The question for ScTaO4 (P-4m2) is which pressure gives a density of 7.410 g/cm³ within 0.020 g/cm³. Runs with PET-OMat-S in UPET settle it. Calculations can be done at 0, 3, 6 and 9 GPa only, which sets the resolution of the answer.

A first run at 6 GPa yields 7.654 g/cm³. The current result is too high, and pressure raises the density. The search accordingly continues with 3 GPa and obtains 7.538 g/cm³. The straight line through the last two results meets the target at roughly -0.3 GPa. Running at the nearest setting, 0 GPa, gives 7.415 g/cm³. The result is close enough to 7.410 g/cm³, and no further runs are needed.